We look among 9 crystals of space group R3m for one whose maximum zone-centre phonon frequency without LO shift equals 874 cm⁻¹ to within 20 cm⁻¹. Each candidate in turn receives a PET-MAD-S 1.6 calculation in UPET 0.3.1. Before any calculation, we have the mean atomic mass of every candidate, as follows.

| candidate | mean atomic mass (u) |
|---|---|
| Ca2TeSe | 71.7 |
| Zn4CdSeS4 | 58.1 |
| CdCu4S5 | 52.7 |
| HfTa2MoC4 | 85.5 |
| NaAsNF | 32.7 |
| ScTiCN | 29.7 |
| CoCuSeO | 54.4 |
| InCuAg2Au | 118.2 |
| Si5GeC4 | 26.1 |

The choice of the next candidate follows a trend seen in earlier results for crystals of space group R3m: a higher mean atomic mass mostly comes with a lower maximum zone-centre phonon frequency without LO shift.

The first candidate is Zn4CdSeS4, and its maximum zone-centre phonon frequency without LO shift comes out as 341 cm⁻¹. This result is too low, so we turn to a crystal with a lower mean atomic mass: Si5GeC4, whose mean atomic mass is 26.1 u. It gives 884 cm⁻¹. Here the result agrees with the target of 874 cm⁻¹, which identifies this crystal as the one sought.